This section searches 9 crystals that contain silicon for a band gap of 0.8 eV, with a tolerance of 0.2 eV. The band gap of each candidate is computed in turn with GPAW at the PBEsol+D3(BJ) level. Structural relaxation had been carried out beforehand with PBEsol. Each candidate is listed below with its known mean atomic mass.

```
candidate,structure,mean atomic mass (u)
MgAg2SiTe4,I-42m,97
LiSiBO4,I-4,16
ZnSiO3,C2/m,28
ZnSiAs2,R3m,61
Si2GeO6,C2,25
SiSnSe2S2,C2,61
SnSiO3,Cm,39
SiC,P6_3mc,20
SnGeSiC,Pmm2,58
```

Among crystals that contain silicon, a higher mean atomic mass has mostly gone together with a smaller band gap in earlier results, and the choice was made accordingly.

1. Starting with SnSiO3, the calculated band gap is 0.0 eV.
2. The result is too low, so a crystal with a lower mean atomic mass is chosen next: Si2GeO6, with 25 u. It gives 4.7 eV.
3. A straight line through the last two results puts the target at a mean atomic mass of about 37 u. Of the crystals left, ZnSiO3 comes nearest, at 28 u, and gives 2.8 eV.

Based on the results and the rule used to guide the search, the crystal sought should have a mean atomic mass between 28 u and 39 u. None of the remaining candidates falls within these limits, so the search was stopped. The nearest value came from SnSiO3 (0.0 eV).